Goal: find the biaxial strain in the (0001) plane that gives ScAlGa2N4 (P3m1) a volume per atom of 12.47 Å³, to within 0.04 Å³. Method: PET-OMat-S in UPET. The setting is limited to a fixed set. It can take 0, +1.2, +2.4 and +3.6 %, and nothing in between.

First run: 0 %. Result: 12.18 Å³.
So far the value is too low. Physics helps here: stretching a crystal usually gives it more volume. The next run therefore uses +1.2 % and gives 12.39 Å³.
The last step went the right way, but not far enough. So we go further, to +3.6 %. This gives 12.76 Å³.
The results at +1.2 % and +3.6 % bracket the target. We try +2.4 %, which lies between them. The value is 12.58 Å³.
No setting meets the target. +1.2 % and +2.4 % are neighbours, and 12.47 Å³ lies between their results. Neither result is within the tolerance. The closest is +1.2 %, with 12.39 Å³. A straight line between the two results reaches 12.47 Å³ at about +1.7 %.